### The strain along [100] under uniaxial stress at which TiTaPb2O6 (P4/mmm) reaches a given volume per atom

At what strain along [100] under uniaxial stress does the volume per atom of TiTaPb2O6 (P4/mmm) come to 13.253 Å³, within 0.006 Å³? This is answered by calculations with PBE, carried out in SIESTA 5.4.2. The settings covered by the runs are -1, -0.5, 0, +0.5 and +1 %. No other settings can be checked with this data.

The first setting tried is +1 %, and the result is 13.287 Å³. Because stretching a crystal usually gives it more volume, a value that is too high tells us which side to search next. The next setting is 0 %, with a result of 13.225 Å³. The last two runs define a straight line that meets the target at about +0.45 %. The nearest setting available is +0.5 %, where the calculation gives 13.257 Å³. This meets the target of 13.253 Å³ within the tolerance. The search took three runs in total.

The table below lists all of the runs described above, in the order in which they were made.

| strain (%) | volume per atom (Å³) |
|---|---|
| 1 | 13.287 |
| 0 | 13.225 |
| 0.5 | 13.257 |